**Selection among crystals that contain thallium by maximum zone-centre phonon frequency without LO shift**

Problem: from 9 crystals that contain thallium, find a crystal with a maximum zone-centre phonon frequency without LO shift of 210.28 cm⁻¹ (tolerance 9.00 cm⁻¹). The maximum zone-centre phonon frequency without LO shift is computed with PET-OMAD-S in UPET 0.3.1 for one candidate at a time. The mean atomic mass of each candidate is already known and listed below.

```
candidate     structure  mean atomic mass (u)
Cs2ScTlCl6       P4/mmm                  72.8
Tl2Ge2Br3Cl3      P-4m2                  90.0
TlSbI4             Cmmm                 139.0
K2TlBiCl6         Fm-3m                  70.4
Y2TlP3            P-6m2                  79.2
KTlO2              R-3m                  68.9
TlAsI4             Cmmm                 131.2
Zn3TlAs2P         P-6m2                  83.0
Tl3I2Br          P4/mmm                 157.8
```

For crystals that contain thallium, earlier results suggest that a higher mean atomic mass usually comes with a lower maximum zone-centre phonon frequency without LO shift, so the choice follows that trend. The calculation for KTlO2, the first candidate, gives a maximum zone-centre phonon frequency without LO shift of 412.19 cm⁻¹. The result is above the target. The next candidate should have a higher mean atomic mass, and TlAsI4 (mean atomic mass 131.2 u) gives 171.08 cm⁻¹. This is too low, so a crystal with a lower mean atomic mass is taken next: Tl2Ge2Br3Cl3, with 90.0 u. It gives 210.24 cm⁻¹. With a result this close to 210.28 cm⁻¹, this crystal is the one looked for, and the search is complete.